# Biaxial strain in the (0001) plane required for a given volume per atom of HfSnSe2S2 (P3m1)

Question: at which biaxial strain in the (0001) plane does the volume per atom of HfSnSe2S2 (P3m1) reach 24.952 Å³, within 0.050 Å³? Calculations with rev-vdW-DF2 in Quantum ESPRESSO 7.5 are used to answer it. Runs are possible only at the following settings: -1, 0, +1 and +2 %.

The search starts at −1 %, which gives 23.931 Å³. So far the result is too low. It is known that stretching a crystal usually gives it more volume. The next setting is therefore +1 %, and it yields 24.600 Å³.

The last two runs define a straight line that meets the target at about +2.1 %. At +2 %, the nearest setting available, the result is 24.921 Å³. With this result inside the tolerance of the target, the search is complete.